## Screening crystals of two elements for a target lattice thermal conductivity at 300 K

The question was which of 15 crystals of two elements had a lattice thermal conductivity at 300 K of 119.29 W/(m K), within 5.00 W/(m K). The lattice thermal conductivity at 300 K was calculated for one candidate at a time with PET-MAD-S 1.6+D3(BJ) in UPET 0.3.1.

Earlier calculations had given the Debye temperature for each candidate, listed in the table below.

| candidate | elastic Debye temperature (K) |
|---|---|
| SrTe (rock salt) | 216.1 |
| MgTe (wurtzite) | 187.9 |
| ZnTe (wurtzite) | 225.0 |
| InP (zinc blende) | 282.3 |
| AlSb (zinc blende) | 268.4 |
| SrO (rock salt) | 445.9 |
| CdTe (zinc blende) | 140.3 |
| AlAs (zinc blende) | 382.7 |
| GaP (wurtzite) | 425.2 |
| ZnO (zinc blende) | 381.4 |
| SiC (zinc blende) | 1104.5 |
| AlP (zinc blende) | 546.4 |
| CdSe (zinc blende) | 177.4 |
| MgTe (rock salt) | 287.8 |
| InP (wurtzite) | 281.9 |

For crystals of two elements, earlier results indicated that the lattice thermal conductivity at 300 K was mostly higher where the Debye temperature was higher. This rule guided the search.

1. The search began with InP (zinc blende), which gave 70.53 W/(m K).
2. Too low. The search moved to a higher Debye temperature and chose ZnO, at 381.4 K, which gave 64.35 W/(m K).
3. For ZnO, the result departed from the target in spite of its Debye temperature, so the rule of thumb did not fully hold. To raise the value, SrO was calculated next, its Debye temperature being 445.9 K and thus higher. The result was 15.05 W/(m K).
4. Contrary to the rule of thumb, SrO gave a value further from the target. The Debye temperature alone did not decide the outcome. A candidate with a higher Debye temperature was needed because the result was too low. AlP, with 546.4 K, gave 121.03 W/(m K).

As this crystal met the target of 119.29 W/(m K), it was taken as the result of the search.